Finding the share of Ge replaced by Sn that gives GeSeS (P3m1) the wanted volume per atom

The task is to find out at which share of Ge replaced by Sn the volume per atom of GeSeS (P3m1) equals 24.82 Å³, within 0.20 Å³, using calculations with r2SCAN+D3(BJ)-ATM in the unnamed code. Only the settings 0, 33.3, 66.7 and 100 % can be used for the runs, so we have to pick from this list.

Our first run is at 33.3 %. It gives 22.73 Å³. Too low. To see which way the value moves, we need a second run, this time at 66.7 %. It gives 23.85 Å³.

With a straight line through the two latest results, we expect the target near 96 %. The nearest setting we have is 100 %, and there we get 24.86 Å³. Good, that lies within the tolerance of the target value. The search ends here.